Finding the biaxial strain in the (100) plane that gives AlGaIn2As4 (Pm) the wanted band gap

Here the target is a band gap of 0.508 eV for AlGaIn2As4 (Pm), within 0.010 eV, and the quantity we vary is the biaxial strain in the (100) plane. Calculations are done with LAK in VASP 6.6.1. Each crystal structure was first relaxed with PBE, and the calculations started from these geometries. Keep in mind that calculations are available only at -3, -1.5, 0, +1.5 and +3 %, so the answer has to be one of these settings.

A first run at 0 % gives 0.706 eV. Too high. To learn which direction helps, we make a second run at −3 % and obtain 0.771 eV.

The last step went the wrong way, so we try +1.5 %, on the other side. This gives 0.613 eV. A linear estimate from the last two points puts the target near +4.5 %. We take the closest setting, +3 %, and obtain 0.508 eV. That is close enough to the target of 0.508 eV, and the search ends after four runs.